# Search among crystals of four elements for a target maximum zone-centre phonon frequency without LO shift

Among 9 crystals of four elements, the one with a maximum zone-centre phonon frequency without LO shift of 575.51 cm⁻¹, within 20.00 cm⁻¹, is sought. The maximum zone-centre phonon frequency without LO shift is calculated with SevenNet-0 in SevenNet for one candidate at a time.

Earlier calculations provide the volume per atom for each candidate. These values are collected below.

```json
[
  {"candidate": "TaMnZnAl9 (P-6m2)", "volume per atom (Å³)": 16.3},
  {"candidate": "Sr2ScBiO6 (R-3)", "volume per atom (Å³)": 14.4},
  {"candidate": "ZrCoBC (P4/nmm)", "volume per atom (Å³)": 10.8},
  {"candidate": "AlGa2SbAs2 (P3m1)", "volume per atom (Å³)": 25.5},
  {"candidate": "Ba2TaSnO6 (P4/mmm)", "volume per atom (Å³)": 14.9},
  {"candidate": "Ti2Si3Sn2C3 (R3m)", "volume per atom (Å³)": 15.9},
  {"candidate": "ZrTiMn2O6 (R3)", "volume per atom (Å³)": 11.9},
  {"candidate": "Ba4HfSn3O12 (Im-3m)", "volume per atom (Å³)": 14.7},
  {"candidate": "Ga2CuPSe2 (I-4m2)", "volume per atom (Å³)": 21.9}
]
```

Candidates are selected using a trend found in earlier results for crystals of four elements: those with a larger volume per atom mostly have a lower maximum zone-centre phonon frequency without LO shift.

The search starts with Ti2Si3Sn2C3, which gives 779.95 cm⁻¹. This result is above the target, so a crystal with a larger volume per atom is taken next: Ga2CuPSe2, whose volume per atom is 21.9 Å³. It gives 304.73 cm⁻¹. A smaller volume per atom is sought in the next candidate because the last result lies below the target. This leads to TaMnZnAl9, with 16.3 Å³, which gives 358.45 cm⁻¹. The search was ended at this stage. According to the guiding rule and the values computed so far, a volume per atom between 15.9 Å³ and 16.3 Å³ would be required. None of the untried candidates has a volume per atom in that range. The closest value, 779.95 cm⁻¹, was obtained for Ti2Si3Sn2C3.